For Sb2AsPO10 (C2), which strain along [001] under uniaxial stress gives a volume per atom of 12.973 Å³, within 0.010 Å³? I find out by running PET-OMAD-S calculations in UPET. You can choose among -2.25, -1.5, -0.75 and 0 %, since these are the settings at which runs can be done.

I begin with 0 %, which yields 13.143 Å³. The value so far is too high. Since stretching a crystal usually gives it more volume, I know which side to search on, and I try -0.75 % next. It gives 13.057 Å³. Drawing a straight line through the last two results, I expect the target near -1.48 %. I run the closest available setting, -1.5 %, and get 12.971 Å³. This meets the target of 12.973 Å³ within the tolerance, and the search stops.

I summarize the runs described so far in this table, keeping the order in which they were done.

```
strain (%),volume per atom (Å³)
0,13.143
-0.75,13.057
-1.5,12.971
```